## Finding the biaxial strain in the (001) plane at which BaTe (rock salt) reaches a target minimum direct gap

For BaTe (rock salt), which biaxial strain in the (001) plane brings the minimum direct gap to 1.798 eV? We accept a result within 0.008 eV. Calculations are done with WC, using ABINIT 10.8.3. The atomic positions and cells were first relaxed with PBEsol. Runs are possible only at -2, -1, 0, +1 and +2 %.

At 0 %, the first run gives 1.760 eV.

The value is too low. We do not yet know the direction, so we try −1 %. This gives 1.693 eV.

From the last two runs, a linear estimate gives about +0.6 %. The closest setting we can use is +1 %. This gives 1.780 eV.

That moved toward the target but did not reach it. We continue to +2 %, which gives 1.799 eV.

This meets the target of 1.798 eV. The search took four runs.